We have 14 crystals of space group C2/m and want the one whose degree of spin polarisation near the Fermi level is 21.5 %, give or take 3.0 %. Using PBEsol in CP2K, we compute the degree of spin polarisation near the Fermi level candidate by candidate. Each candidate's mean atomic mass is known in advance, and the table lists it.

```
candidate,mean atomic mass (u)
FeCo2Ni,58.1
CaTiMn4Si4,42.0
CaZrMn4Si4,46.3
SrZrFe4Ge4,69.3
Fe5Co2,56.7
Cr2GaAuO4,54.3
FeCo2Pd,70.0
TiCr2S4,40.0
ZrTi2CrC4,35.9
VCr2Te4,95.0
Fe5Ni2,56.7
FeCo2Pt,92.2
CaHfMn4Si4,55.1
Fe2Co3,57.7
```

For crystals of space group C2/m, earlier results suggest a simple rule: a higher mean atomic mass mostly means a higher degree of spin polarisation near the Fermi level. We follow it here.

1. Our first calculation, for CaTiMn4Si4, gives 13.0 %.
2. The value is too low. Going to a higher mean atomic mass, the next candidate is CaZrMn4Si4 at 46.3 u, giving 1.3 %.
3. The result for CaZrMn4Si4 moved away from the target, against the rule of thumb, so the mean atomic mass is not all that counts. We carry on with the search. Since the result is below the target, we pick FeCo2Ni, with a higher mean atomic mass of 58.1 u. Result: 70.8 %.
4. By a linear estimate, the target should sit at a mean atomic mass near 49.7 u. So we try Cr2GaAuO4, whose mean atomic mass of 54.3 u is closest, and obtain 21.3 %.

Close enough to 21.5 %. This crystal is the one we were after.